At which biaxial strain in the (0001) plane does the mean nearest-neighbour distance of Na6BiP (R-3m) come to 3.0833 Å, within 0.0020 Å? This question is answered here with SevenNet-0 calculations in SevenNet. Only the settings 0, +1.2, +2.4 and +3.6 % were available for the runs.

The search begins at 0 %, where the result is 3.0378 Å.

It is known that stretching a crystal usually moves its atoms apart. As the current value was too low, this pointed towards +2.4 %, and that run returned 3.0702 Å.

Drawing a straight line through the last two results, the target would be reached at about +3.4 %. The closest setting available is +3.6 %, and it gives 3.0828 Å.

This is close enough to the target of 3.0833 Å, so the search ended after three runs.